Which pressure brings the density of GaAs (NiAs type) to 6.609 g/cm³, within 0.040 g/cm³? The answer is sought with PBE+D3(BJ) in VASP 6.6.1. Calculations are available only at the following settings: 0, 4, 8 and 12 GPa.

We start at 12 GPa and obtain 7.119 g/cm³. The value so far is too high. Since pressure raises the density, the next run moves to 4 GPa, which gives 6.628 g/cm³. The result is close enough to the target of 6.609 g/cm³, and the search stops here.